We want the biaxial strain in the (001) plane at which TiSn2Pb3O9 (Pm) has a density of 8.21 g/cm³, give or take 0.01 g/cm³, and find it with MACE-MPA-0 in MACE. Any answer must be taken from the settings that can actually be run, which are -0.8, 0, +0.8 and +1.6 %.

At 0 %, the first value obtained is 8.36 g/cm³. The current value is too high. It is known that stretching a crystal usually lowers its density, so +0.8 % is the sensible next step. The run at +0.8 % gives 8.28 g/cm³. The linear estimate based on the last two results is about +1.50 %, so the next run is at +1.6 %, the nearest available setting. It gives 8.21 g/cm³. That is within the tolerance, and the search is complete.